Among 8 crystals of space group R3m, we searched for one with a c-axis lattice thermal conductivity at 300 K of 26.4 W/(m K) to within 1.0 W/(m K). Each candidate was calculated in turn with r2SCAN as implemented in the unnamed code. The table below gives the known mean atomic mass for each candidate.

<table>
<tr><th>candidate</th><th>mean atomic mass (u)</th></tr>
<tr><td>Zn5Te2Se3</td><td>81.90</td></tr>
<tr><td>Ga2In5As7</td><td>88.43</td></tr>
<tr><td>Ga3AlN4</td><td>36.52</td></tr>
<tr><td>Si3Ge11</td><td>63.08</td></tr>
<tr><td>AlGa4P5</td><td>46.07</td></tr>
<tr><td>Ga5Sb4As</td><td>91.06</td></tr>
<tr><td>GaAl3As4</td><td>56.29</td></tr>
<tr><td>In5As3P2</td><td>86.08</td></tr>
</table>

The search is guided by a trend seen in earlier results for crystals of space group R3m. In these, a higher mean atomic mass is mostly accompanied by a lower c-axis lattice thermal conductivity at 300 K.

1. The first candidate was Ga3AlN4, with a c-axis lattice thermal conductivity at 300 K of 87.3 W/(m K).
2. The value was too high. The next candidate, In5As3P2, has a higher mean atomic mass of 86.08 u, and it gave 26.3 W/(m K).

It is therefore the crystal that was looked for. The search required two runs.